We want the biaxial strain in the (10-10) plane at which SiGe (P-6m2) has a mean nearest-neighbour distance of 2.3336 Å, give or take 0.0020 Å. The runs below use WC in GPAW. The settings available are -3.6, -2.4, -1.2 and 0 %. No other values can be run.

I started at 0 %, which gives 2.3823 Å. The value so far is too high. Since stretching a crystal usually moves its atoms apart, the next setting to try is −1.2 %, and that gives 2.3643 Å. Drawing a straight line through the last two points puts the target near −3.2 %. The closest setting I can use is −3.6 %, and it gives 2.3324 Å. That meets the target within the tolerance, and the search ends here.